Finding the pressure that gives HfTiO4 (I-4m2) a prescribed lattice parameter a

For HfTiO4 (I-4m2), the lattice parameter a depends on the pressure. The aim is to find the setting that gives 3.88 Å within a tolerance of 0.01 Å, and revPBE calculations in SIESTA are used for this. Only a limited set of settings is available for the calculations, namely 0, 3, 6 and 12 GPa.

A first run is made at 3 GPa, and a value of 3.92 Å is obtained.

It is known that pressure usually shortens the lattice parameters. With the current value too high, the setting is therefore moved to 12 GPa, and 3.88 Å is obtained.

Since this lies within the tolerance, no further run is needed.